Selection among crystals that contain fluorine by band gap

Among 10 crystals that contain fluorine we look for a crystal whose band gap is 4.15 eV to within 0.20 eV. Each candidate is calculated separately with HSE06, using the unnamed plane-wave code.

The search is guided by the mean atomic mass, which is known for all candidates:

\begin{tabular}{lrr}
\hline
candidate & structure & mean atomic mass (u) \\
\hline
RbZnF3 & cubic perovskite & 41.6 \\
BaBrF & P4/nmm & 78.7 \\
RbCaF3 & cubic perovskite & 36.5 \\
CaF2 & fluorite & 26.0 \\
RbMnF3 & cubic perovskite & 39.5 \\
TlF & Pbcm & 111.7 \\
SiF4 & I-43m & 20.8 \\
KF & rock salt & 29.0 \\
CsCdF3 & cubic perovskite & 60.5 \\
KF & CsCl type & 29.0 \\
\hline
\end{tabular}

For crystals that contain fluorine, earlier results suggest that a higher mean atomic mass usually comes with a smaller band gap, so the choice follows that trend.

1. For BaBrF, chosen first, the result is 6.06 eV.
2. This is too high, so a crystal with a higher mean atomic mass is taken next: TlF, with 111.7 u. It gives 4.17 eV.

In total two runs were needed, and the crystal found is TlF, with 4.17 eV.